Search among 11 crystals of space group Cm that contain nitrogen for a formation energy of -0.96 eV/atom, within 0.04 eV/atom. Each candidate is calculated separately with PBE, using VASP.

The table gives the volume per atom of the candidates, taken from earlier calculations.

| candidate | volume per atom (Å³) |
|---|---|
| Sc4GaB2N7 | 11.69 |
| Al5InN6 | 11.44 |
| GaIn5N6 | 15.33 |
| AlIn2N3 | 14.04 |
| ScAl3Ga2N6 | 11.63 |
| YAlGaN3 | 13.08 |
| Y4ScInN6 | 13.99 |
| HfTi5CN5 | 10.10 |
| Zr3Ti3WN7 | 10.82 |
| Sc4InB2N7 | 11.84 |
| HfTaNbN3 | 11.03 |

In earlier results for crystals of space group Cm that contain nitrogen, the volume per atom and the formation energy mostly rise together: a larger volume per atom, a higher formation energy. This trend guides the search among the candidates. We start with GaIn5N6. The result is 0.03 eV/atom. Since the value exceeds the target, we move to a smaller volume per atom and take Sc4GaB2N7, whose volume per atom is 11.69 Å³. The result is -1.05 eV/atom. Linear estimate: volume per atom about 11.99 Å³. Nearest remaining candidate: Sc4InB2N7, 11.84 Å³. Result: -0.96 eV/atom. This crystal meets the target -0.96 eV/atom within the tolerance, so it is the one sought. The search ends after three runs.